Picking out one of the indium-doped crystals that contain germanium by its change in volume per atom

Using the unnamed code with HSE06, I went through 11 indium-doped crystals that contain germanium one at a time to find one with a change in volume per atom of 1.980 %, within 0.100 %.

Here is the distance to the site's neighbours for each candidate, taken from earlier calculations.

| candidate | crystal structure | defect | mean distance to neighbours (Å) |
|---|---|---|---|
| GeSe2 | I-42d | In-doped, cell of 48 atoms | 2.59 |
| ZnCu2GeS4 | Pmn2_1 | In-doped, cell of 32 atoms | 2.45 |
| MgGeN2 | Pna2_1 | In-doped, cell of 32 atoms | 2.11 |
| ZnGeO3 | R3c | In-doped, cell of 40 atoms | 2.07 |
| GeSn4Te5 | I4 | In-doped, cell of 40 atoms | 3.18 |
| Sc4Ge3 | I-43d | In-doped, cell of 28 atoms | 2.96 |
| SiGe4SnN8 | I-4 | In-doped, cell of 28 atoms | 2.10 |
| Cu2GeS3 | Imm2 | In-doped, cell of 30 atoms | 2.47 |
| Sc2Ge2O7 | C2/m | In-doped, cell of 33 atoms | 2.01 |
| Zn2GeSnAs4 | I-4 | In-doped, cell of 40 atoms | 2.61 |
| CaNiGe | P4/nmm | In-doped, cell of 24 atoms | 2.69 |

The choice leans on earlier results for indium-doped crystals that contain germanium, where a larger distance to the site's neighbours has mostly meant a smaller change in volume per atom. The first run is for In-doped ZnGeO3: 3.480 %. That's too high, so next is a crystal with a larger distance to the site's neighbours: In-doped ZnCu2GeS4, at 2.45 Å. It gives 1.671 %. Too low. Going to a smaller distance to the site's neighbours, I picked In-doped MgGeN2 (2.11 Å), which gives 2.883 %. Nothing found after three runs. The goal was 1.980 %, and the results point to a distance to the site's neighbours somewhere between 2.11 Å and 2.45 Å. No candidate left to try sits in that range. The nearest value came from In-doped ZnCu2GeS4, with 1.671 %.